The aim is a minimum direct gap of 1.007 eV for InAgS2 (Pna2_1), within 0.060 eV, by changing the thickness of a film with (010) faces. Each setting was calculated with WC, using PySCF. For the crystal structures, a relaxation with another method, r2SCAN, was done first. One thing to be aware of is that the setting cannot be varied freely. Runs are possible at 4.1, 8.2, 12.3 and 16.3 Å and at no other values.

The first run, at 16.3 Å, gives 0.859 eV.

Starting at an extreme setting has a useful consequence here: the value was too low, so every remaining candidate lies on the same side. The next run used 12.3 Å and returned 1.014 eV. That is within the tolerance, so the search stops here.